Which biaxial strain in the (100) plane gives SrPt2As2 (P4/nmm) a density of 10.783 g/cm³ within 0.010 g/cm³? Calculations with PBEsol in VASP answer this. The accessible settings are limited to -2.4, -1.6, -0.8 and 0 %.

The search begins at 0 %, with a result of 10.640 g/cm³.

Because stretching a crystal usually lowers its density, a value that is too low points to −1.6 % as the next setting. That run gives 10.756 g/cm³.

The last step went the right way but not far enough. Going further, to −2.4 %, gives 10.828 g/cm³.

Between the neighbouring settings −2.4 % and −1.6 %, the result crosses 10.783 g/cm³, but neither setting lands within the tolerance. The nearest result is 10.756 g/cm³, at −1.6 %. Interpolating linearly between the two gives about −1.90 % for the target.